We searched for the biaxial strain in the (0001) plane that gave Mg2Zn4Se5S (P3m1) a volume per atom of 22.652 Å³, within 0.040 Å³. The calculations used LDA in SIESTA. Runs were possible only at -0.8, 0, +0.8 and +1.6 %.

The first run was at 0 %. It gave 22.901 Å³.

Stretching a crystal usually gives it more volume. The value so far was too high, so this fixed the side to search. We ran −0.8 % and obtained 22.663 Å³.

That fell within the tolerance. No further run was needed.